## Share of Sb replaced by As required for a target lattice parameter c in GaInBiSb (R3m)

Calculations with PBEsol, carried out in the unnamed plane-wave code, were used to determine the share of Sb replaced by As at which the lattice parameter c of GaInBiSb (R3m) equals 86.45 Å within 0.10 Å. Calculations are available only at the following settings: 0, 25, 50, 75 and 100 %.

The first run, at 50 %, gives 86.64 Å. Being too high, the result calls for a second run. With no direction known from one run, 100 % is chosen, giving 85.89 Å. The results at 50 % and 100 % bracket the target. A run at the intermediate setting 75 % gives 86.13 Å. Between the adjacent settings 50 % and 75 % the result passes 86.45 Å, but neither setting gives a value within the tolerance. The best available is 50 %, which gives 86.64 Å. Interpolating linearly between the two suggests that the target would be reached near 59 %.